# Which strain along [1-100] under uniaxial stress gives Li8GeO6 (P6_3cm) the wanted band gap

The question is at which strain along [1-100] under uniaxial stress the band gap of Li8GeO6 (P6_3cm) reaches 3.82 eV, within 0.01 eV. I answered it with LDA calculations in VASP 6.6.1. The setup allows runs at 0, +1.5, +3 and +4.5 % and at no other settings.

The first setting is 0 %. The result is 3.85 eV. With the first run at the limit of the range giving a value that was too high, every remaining setting lies on one side of it. Next in line was +1.5 %, which gave 3.82 eV. This meets the target of 3.82 eV within the tolerance, and the search stops after two runs.